Progress on finding the pressure that gives W2CO (Cc) the wanted lattice parameter b

We have been determining, by calculation with PBE in the unnamed code, which pressure gives W2CO (Cc) a lattice parameter b of 9.9842 Å to within 0.0050 Å. Our runs are restricted to 0, 2, 4 and 6 GPa, which means any answer must come from among these points.

The first run, at 2 GPa, gave 10.0313 Å. The value obtained so far was too high, and since pressure usually shortens the lattice parameters, the search moved to 6 GPa, which gave 9.9738 Å. The target therefore lies between the results at 2 GPa and 6 GPa, so we ran next at 4 GPa, which lies between them, and obtained 10.0008 Å. With the neighbouring settings 4 GPa and 6 GPa bracketing the target of 9.9842 Å but neither result within the tolerance, the search concluded without success. Of the two, 6 GPa came nearest, at 9.9738 Å. Linear interpolation between them gives an estimate of about 5.2 GPa.